This memo records a search for the biaxial strain in the (110) plane at which ZrGeO4 (I-4m2) reaches a mean nearest-neighbour distance of 1.961 Å, give or take 0.002 Å. All runs use MACE-MPA-0+D3(BJ) in MACE 0.3.16. Runs are available only at 0, +1.5, +3 and +4.5 %.

The first run, at 0 %, gives 1.943 Å. Status: the value is too low. From physics, stretching a crystal usually moves its atoms apart. I therefore ran +3 % next, which returned 1.965 Å.

The results at 0 % and +3 % lie on either side of the target, so the next setting is +1.5 %. It yields 1.954 Å. I found no setting that works. +1.5 % and +3 % are adjacent settings whose results bracket 1.961 Å, yet both miss it by more than the tolerance. The nearer one is +3 %, at 1.965 Å. Linear interpolation puts the target at roughly +2.5 %.